At which share of Se replaced by Te does the ionisation energy of GeSe (single layer) come to 4.329 eV, within 0.010 eV? This is determined from PBE calculations carried out in Quantum ESPRESSO 7.5. Within the present scheme, calculations are possible exclusively at 0, 25, 50, 75 and 100 %.

The search begins at 0 %, where the value is 4.551 eV. The search began at an extreme of the available settings. The value obtained there was too high, which leaves only settings on one side. Of these, 50 % is taken next and gives 4.372 eV. The value moved towards the target but not far enough. Continuing in the same direction, the run at 75 % gives 4.324 eV. With this result inside the tolerance, the search ends.